Biaxial strain in the (0001) plane and the band gap of Ga3InSe3S (P3m1)

The task is to find the biaxial strain in the (0001) plane that brings the band gap of Ga3InSe3S (P3m1) to 0.60 eV. A deviation of up to 0.04 eV is accepted. We use LDA in GPAW. A separate relaxation with r2SCAN+D3(BJ) gave the crystal structures used here. Only the settings -1, 0, +1 and +2 % are available for runs.

At 0 %, the first run yields 0.52 eV. This lies below the target. To learn which way to go, a second run follows at +1 %. It yields 0.34 eV.

This moved away from the target. We turn to the other side, at -1 %. The result is 0.71 eV. The search ends without a match. The settings -1 % and 0 % are neighbours, and the target of 0.60 eV lies between their results. Neither result is within the tolerance. The closest is 0 %, with 0.52 eV. A straight line between the two results reaches the target at about -0.4 %.